### Finding a crystal with a given elastic constant C13 among crystals that contain sulfur

Goal: an elastic constant C13 of 43.29 GPa, within 0.70 GPa. Candidates: 8 crystals that contain sulfur. Method: r2SCAN in the unnamed plane-wave code, one candidate per run.

The table below gives the volume per atom for each candidate. The values come from earlier calculations.

```
candidate,structure,volume per atom (Å³)
MgHgS2,P4/mmm,19.64
Ga2CS,P6_3/mmc,13.11
ZrHfS4,I-4m2,23.85
Cd3SeS2,P-3m1,21.16
Zn2Cd2SeS3,P3m1,23.15
Ca2CdHgS4,P3m1,28.31
LaSc2S4Cl,P4/mmm,28.67
MgCd3Se2S2,P3m1,26.40
```

For crystals that contain sulfur, those with a larger volume per atom mostly have a lower elastic constant C13. This guides the choice. Cd3SeS2 is calculated first. Its elastic constant C13 is 54.42 GPa. That is too high. So a crystal with a larger volume per atom is next: MgCd3Se2S2, with 26.40 Å³. It gives 39.22 GPa. From the last two results, a straight line points to a volume per atom near 25.00 Å³. ZrHfS4 is nearest among the rest, at 23.85 Å³. It gives 29.66 GPa. The result for ZrHfS4 moved away from the target. This goes against the rule of thumb. So the volume per atom is not all that counts. The search goes on. Since the value falls short of the target, the next candidate should have a smaller volume per atom. I chose Zn2Cd2SeS3 (23.15 Å³) and obtained 43.08 GPa. This crystal fits. The search stops here.